Finding the strain along [0001] under uniaxial stress at which Co3IrSi4 (R3) reaches a wanted minimum optical phonon frequency

We look for the strain along [0001] under uniaxial stress at which Co3IrSi4 (R3) has a minimum optical phonon frequency of 129.07 cm⁻¹ (to within 0.60 cm⁻¹), using PBE in the unnamed plane-wave code. Runs can be performed at -1, 0, +1 and +2 %, but not at any intermediate setting.

The first calculation, at -1 %, yields 137.24 cm⁻¹.

The first run used an end setting of the range and gave a value that is too high, so only settings on one side remain. We therefore continue with +1 %, which gives 129.20 cm⁻¹.

This is within the tolerance, so the search ends here after two runs.